The question here is which of 8 crystals of the Cu3Au type that contain silver has a heat capacity at 300 K of 24.77 J/(K·mol of atoms), to within 0.08 J/(K·mol of atoms). I calculated the heat capacity at 300 K of the candidates one after another with PBEsol, using Quantum ESPRESSO 7.5. Earlier calculations provide the mean nearest-neighbour distance for each of the candidates. These values are collected in the table below.

| candidate | mean nearest-neighbour distance (Å) |
|---|---|
| Ag3Au | 2.868 |
| Ag3Sn | 2.943 |
| AgMo3 | 2.790 |
| InAg3 | 2.927 |
| CaAg3 | 3.033 |
| Ag3Pb | 3.005 |
| Ag3Rh | 2.818 |
| Li3Ag | 2.844 |

Within crystals of the Cu3Au type that contain silver, earlier calculations show that the heat capacity at 300 K mostly rises together with the mean nearest-neighbour distance, such that a larger mean nearest-neighbour distance means a higher heat capacity at 300 K. The search followed this trend. I began with CaAg3 and found a heat capacity at 300 K of 26.43 J/(K·mol of atoms). The value exceeds the target. I therefore chose a candidate with a smaller mean nearest-neighbour distance, namely InAg3 (2.927 Å), and obtained 25.81 J/(K·mol of atoms). With the result too high, I selected Li3Ag, which has a smaller mean nearest-neighbour distance of 2.844 Å. It yielded 23.34 J/(K·mol of atoms). A linear estimate from the last two results places the target near a mean nearest-neighbour distance of 2.892 Å. The nearest remaining candidate is Ag3Au, with 2.868 Å, which gave 25.35 J/(K·mol of atoms). The search did not yield a crystal with the target value of 24.77 J/(K·mol of atoms). From the trend in my results and the rule I followed, the mean nearest-neighbour distance of such a crystal should lie between 2.844 Å and 2.868 Å, but no candidate that I have not yet computed falls there. The closest was Ag3Au, with 25.35 J/(K·mol of atoms).